For Si2As3PO14 (P1), the biaxial strain in the (001) plane is varied until the strain normal to the plane equals 0.7 % within 0.1 %. All runs use PBEsol in VASP 6.6.1. Runs are restricted to the settings -2, -1, +1 and +2 %.

First, −2 % is tried, giving 1.4 %. The value so far is too high. Since a crystal that is stretched in a plane usually gets thinner across it, +1 % was run next. It gave −0.7 %. A straight line through the last two runs reaches the target at about −1.0 %. The nearest available setting, −1 %, gives 0.7 %. With this, the target of 0.7 % is matched within the tolerance. The search ends here.